Using LDA in Elk, candidates among 8 crystals with the cubic perovskite structure that contain fluorine are calculated one by one until one has a band gap within 0.2 eV of 6.7 eV. The crystal structures were relaxed beforehand with another method, PBE. The mean atomic mass of each candidate is already known:

| candidate | mean atomic mass (u) |
|---|---|
| CsCdF3 | 60 |
| CsPbF3 | 79 |
| CsHgF3 | 78 |
| CsMgF3 | 43 |
| NaMgF3 | 21 |
| CsSrF3 | 56 |
| KMgF3 | 24 |
| RbMgF3 | 33 |

Guide for the choice: in earlier results for crystals with the cubic perovskite structure that contain fluorine, the band gap is mostly smaller where the mean atomic mass is higher. The first candidate is CsPbF3, with a band gap of 2.8 eV. Below the target: a lower mean atomic mass is needed, and CsMgF3, at 43 u, gives 6.4 eV. Since the value is too low, the search moves to a lower mean atomic mass. The choice is RbMgF3 (33 u), which gives 6.6 eV. Here the crystal meets the target of 6.7 eV, and no further candidates need checking.